# Searching crystals of space group Cm for a chosen transverse speed of sound

This example searches 12 crystals of space group Cm for a transverse speed of sound of 1.656 km/s, within 0.090 km/s. Using UPET with PET-OMat-S, we calculate the candidates one by one.

We begin with what is already known. Earlier calculations provide the mean nearest-neighbour distance for every candidate, and these values are collected here.

```
candidate	mean nearest-neighbour distance (Å)
CdCu3O4	1.99
CoCu	2.45
Ag2HgSnSe2S2	2.54
Zr2Hf2CN3	2.27
Si7Ge4Sn3	2.45
CoCu5Pt	2.53
Cu3Sn2Sb2	2.70
AlB3As2P2	2.07
Al3Ga2Sb2As3	2.52
Al2GaAsP2	2.40
NbW2CN2	2.06
Zn4Be2TeSe3S2	2.31
```

Earlier results for crystals of space group Cm show that those with a larger mean nearest-neighbour distance mostly have a lower transverse speed of sound, and this guides the choice of candidates. We begin with Al2GaAsP2. Its transverse speed of sound comes out as 3.650 km/s. Too high. Cu3Sn2Sb2, with a larger mean nearest-neighbour distance of 2.70 Å, comes next. It yields 1.446 km/s. As the value falls short of the target, a crystal with a smaller mean nearest-neighbour distance is chosen next. This is Ag2HgSnSe2S2, at 2.54 Å, and the result is 1.584 km/s. That is close enough to 1.656 km/s, and the search ends with this crystal.